**Finding the biaxial strain in the (0001) plane at which InAg (WC type) reaches a target volume per atom**

The goal is a volume per atom of 20.93 Å³ for InAg (WC type), within 0.05 Å³, by adjusting the biaxial strain in the (0001) plane. The runs below were done with r2SCAN+rVV10 in VASP. Runs can be set up at 0, +1.5, +3 and +4.5 %, but not at any setting other than these.

The first calculation is at 0 % and yields 20.20 Å³. Here it helps to recall that stretching a crystal usually gives it more volume. The value is currently too low, so the next run uses +1.5 % and gives 20.58 Å³. A straight line through the last two runs reaches the target at about +2.9 %. The nearest available setting is +3 %, which gives 20.92 Å³. This result is close enough to 20.93 Å³, and the search ends after three runs.